Among 13 crystals that contain tantalum, one with a formation energy of -0.34 eV/atom, within 0.03 eV/atom, was sought. Candidates were calculated one after another with PET-OMat-S, using UPET.

Values of mean nearest-neighbour distance from earlier calculations were available for all candidates and are given below.

| candidate | mean nearest-neighbour distance (Å) |
|---|---|
| TaCu3Se3S (R3m) | 2.378 |
| ZrTa6C7 (R-3m) | 2.243 |
| TaVSi2 (Pmmm) | 2.560 |
| ZrTa5NiGe2 (Amm2) | 2.640 |
| Ta4Nb4P7C (Imm2) | 2.460 |
| TaCoNiRu (F-43m) | 2.607 |
| TaMo2CN2 (P3m1) | 2.186 |
| TaInS2 (P6_3/mmc) | 2.583 |
| Ta6Si2Ge (P-62m) | 2.643 |
| TiTaW2 (P4/mmm) | 2.783 |
| TaAg (Cmmm) | 2.760 |
| TaWSi2Ge2 (Amm2) | 2.690 |
| Ta2NbAl9 (C2/m) | 2.728 |

The search was guided by a trend seen earlier for crystals that contain tantalum: where the mean nearest-neighbour distance was larger, the formation energy was mostly higher as well.

ZrTa6C7 was calculated first. Its formation energy was -0.69 eV/atom. The result was too low, so a crystal with a larger mean nearest-neighbour distance was taken next: Ta4Nb4P7C, whose mean nearest-neighbour distance is 2.460 Å. It gave -0.81 eV/atom. The result for Ta4Nb4P7C moved away from the target, against the rule of thumb, so the mean nearest-neighbour distance was not all that counted. Since the value fell short of the target, the next candidate was Ta2NbAl9, with a larger mean nearest-neighbour distance of 2.728 Å. Its result was -0.35 eV/atom. The search ended with Ta2NbAl9, whose result of -0.35 eV/atom met the target of -0.34 eV/atom. In total, three runs were made.